We have 10 crystals of space group P3m1 and want the one whose minimum direct gap is 1.917 eV, give or take 0.100 eV. Using GLLB-SC in GPAW 26.7.0, we compute the minimum direct gap candidate by candidate. Before these calculations, the crystal structures were relaxed with a different method, r2SCAN.

Here are the candidates with their known mean atomic mass:

| candidate | mean atomic mass (u) |
|---|---|
| AlInP2 | 51 |
| MgZn2Se3 | 65 |
| Mg4SiGeO8 | 23 |
| MgZn5Se2S4 | 53 |
| Zn5HgSe2S4 | 68 |
| Mg8TeSe3S4 | 43 |
| MgCd2HgS4 | 72 |
| ZrZnN2 | 46 |
| ZnCd5Te6 | 116 |
| ScAl3N4 | 23 |

The choice is guided by earlier results for crystals of space group P3m1, in which those with a higher mean atomic mass mostly have a smaller minimum direct gap. The first candidate is ZrZnN2, and its minimum direct gap comes out as 4.003 eV. The value is too high. Going to a higher mean atomic mass, the next candidate is Zn5HgSe2S4 at 68 u, giving 1.859 eV. So this is the crystal we wanted, and the search ends here.